We searched for the biaxial strain in the (0001) plane that brought the band gap of ZrHfSeS3 (P3m1) to 1.680 eV, within 0.030 eV, using GLLB-SC calculations performed with GPAW. All crystal structures had been relaxed with PBE+D3(BJ) before these calculations. The grid of settings comprised 0, +1.2, +2.4 and +3.6 % only.

At 0 %, the initial calculation yielded 1.160 eV. Since the result from the extreme setting used first was too low, all remaining candidates lay on one side of it. The run with +1.2 % followed and yielded 1.419 eV. From the last two points, a linear estimate put the target at roughly +2.4 %. The closest setting, +2.4 %, was used next and gave 1.638 eV. Proceeding further in the same direction, to +3.6 %, gave 1.701 eV. This was within the tolerance, and the search ended.